The search covers 12 crystals of space group R-3 that contain oxygen. Sought: a maximum instantaneous d-shell moment of 1.39 μB within 0.10 μB, calculated with PBEsol+DMFT in w2dynamics, one candidate per run. Geometries come from an earlier relaxation with HSE06. The calculations assume a paramagnet at 600 K.

Earlier calculations give the following maximum lasting d-shell moment for the candidates.

```json
[
  {"candidate": "La2MnCdO6", "max. lasting moment of a d shell (μB)": 3.0},
  {"candidate": "MnSnO3", "max. lasting moment of a d shell (μB)": 4.9},
  {"candidate": "ZrCoO3", "max. lasting moment of a d shell (μB)": 2.9},
  {"candidate": "La2MgMnO6", "max. lasting moment of a d shell (μB)": 2.9},
  {"candidate": "LiVO3", "max. lasting moment of a d shell (μB)": 0.0},
  {"candidate": "ZrNiO3", "max. lasting moment of a d shell (μB)": 1.9},
  {"candidate": "MgTiO3", "max. lasting moment of a d shell (μB)": 0.0},
  {"candidate": "Ba2LaRuO6", "max. lasting moment of a d shell (μB)": 2.4},
  {"candidate": "La2TiInO6", "max. lasting moment of a d shell (μB)": 0.9},
  {"candidate": "La2InFeO6", "max. lasting moment of a d shell (μB)": 4.7},
  {"candidate": "CoSnO3", "max. lasting moment of a d shell (μB)": 2.9},
  {"candidate": "MgNiO3", "max. lasting moment of a d shell (μB)": 0.0}
]
```

The choice of candidate relies on earlier results for crystals of space group R-3 that contain oxygen, in which a larger maximum lasting d-shell moment mostly came with a larger maximum instantaneous d-shell moment. The first candidate, ZrNiO3, gives 1.92 μB. A smaller maximum lasting d-shell moment should lower the result. Candidate La2TiInO6 (0.9 μB) gives 1.33 μB. This crystal meets the target within tolerance, found after two runs. End of search.